**How to set the biaxial strain in its plane so that MoO2 (single layer) reaches a chosen minimum direct gap**

At what biaxial strain in its plane does MoO2 (single layer) reach a minimum direct gap of 1.699 eV, to within 0.010 eV? Calculations with PBEsol in Quantum ESPRESSO can settle this. The settings available are 0, +1, +2 and +4 %. No other values can be run.

A first calculation at 0 % comes out at 1.808 eV.
Too high on the first try, and that try was already at one end of the range. So the remaining candidates all lie on one side, and the next run uses +1 %, giving 1.735 eV.
That step went the right way but not far enough, so the next run is further on, at +2 %. It gives 1.669 eV.
No setting hits the target. The neighbouring settings +1 % and +2 % give results on either side of 1.699 eV, but neither is within the tolerance. The closer one is +2 %, with 1.669 eV. A straight line between the two results reaches 1.699 eV at about +1.5 %.